## Adjusting pressure to reach a target lattice parameter b for SiSn4C3 (Pmm2)

Goal: a lattice parameter b of 3.5149 Å for SiSn4C3 (Pmm2), within 0.0030 Å, by adjusting the pressure. All runs use rVV10 in the unnamed plane-wave code. In this workflow I am limited to the settings 0, 0.5, 1, 1.5 and 2 GPa.

I start at 0 GPa, which gives 3.5690 Å.

At this point the result was too high. It is known that pressure usually shortens the lattice parameters, so the next run used 0.5 GPa and gave 3.5550 Å.

The straight line through the last two results crosses the target at about 1.93 GPa. At the nearest setting, 2 GPa, I get 3.5139 Å.

With that, the target is met and no further runs are needed.